## Identifying crystals that contain phosphorus with a target minimum direct gap

From a pool of 12 crystals that contain phosphorus, one candidate at a time is calculated with WC in FLEUR MaX-R8.1, with the goal of finding a minimum direct gap of 1.79 eV to within 0.04 eV. Prior to these calculations, all structures were relaxed using PBEsol.

The table below lists the previously known mean atomic mass of each candidate.

| candidate | structure | mean atomic mass (u) |
|---|---|---|
| Ga2InP3 | Imm2 | 58 |
| Ga3As2P | P3m1 | 65 |
| AlB2PN2 | I-4m2 | 18 |
| AlIn3P4 | P-43m | 62 |
| Mg3P2 | P-3m1 | 27 |
| BaCd2P2 | P-3m1 | 85 |
| CdP2O6 | P-31m | 30 |
| B4PN3 | P-43m | 15 |
| AlGaInP3 | Imm2 | 51 |
| GaInP2 | P-4m2 | 62 |
| NiP2 | C2/c | 40 |
| GaP | zinc blende | 50 |

For crystals that contain phosphorus, earlier data suggest that the minimum direct gap is mostly smaller where the mean atomic mass is higher, which is used to direct the search.

For the first candidate, AlIn3P4, the calculated minimum direct gap is 1.16 eV. Since the result lies below the target, the next candidate should have a lower mean atomic mass. The choice is AlGaInP3 (51 u), giving 1.40 eV. From a linear estimate through the last two points, the target should lie at a mean atomic mass of approximately 33 u. We therefore calculate CdP2O6 (30 u), the nearest remaining candidate, obtaining 4.57 eV. A linear estimate from the last two results suggests that the target corresponds to a mean atomic mass near 48 u. The nearest remaining candidate is GaP, with 50 u, which yields 1.77 eV. This crystal thus satisfies the target, and the search ends after four runs in total.